Biaxial strain in the (10-10) plane required for a given band gap of AlB5N6 (P3m1)

For AlB5N6 (P3m1), the biaxial strain in the (10-10) plane is sought at which the band gap equals 3.31 eV within 0.01 eV. All runs use vdW-DF-cx in VASP. The crystal structures had been relaxed with r2SCAN before these calculations. The data cover the settings -3.6, -2.4, -1.2 and 0 % and no others.

A first calculation at 0 % returns 3.35 eV. Too high a value at the very first setting, which lies at one end of the range, leaves settings on one side only. Of these, −2.4 % is tried next and gives 3.28 eV.

A straight line through the last two runs reaches the target at about −1.4 %. The nearest available setting is −1.2 %, which gives 3.31 eV. With that, the result lies within the tolerance, and the search stops after three runs.